### Tuning the lattice parameter a of Cs4Au7Sn2 (R-3m) through the share of Cs replaced by Rb

We look for the share of Cs replaced by Rb that gives Cs4Au7Sn2 (R-3m) a lattice parameter a of 6.8844 Å, within 0.0050 Å, using PBEsol calculations in CP2K. The available runs cover 0, 25, 50, 75 and 100 % and nothing in between.

The search opens at 75 %, where the result is 6.8948 Å. The value is above the target. One point gives no direction, so we try 100 % next and get 6.8697 Å. The result for 75 % and the result for 100 % lie on either side of 6.8844 Å, and these two settings are neighbours, so nothing in between is available. Neither value is within the tolerance. The closest is 6.8948 Å, obtained with 75 %, and a straight line between the two results reaches the target at about 85 %.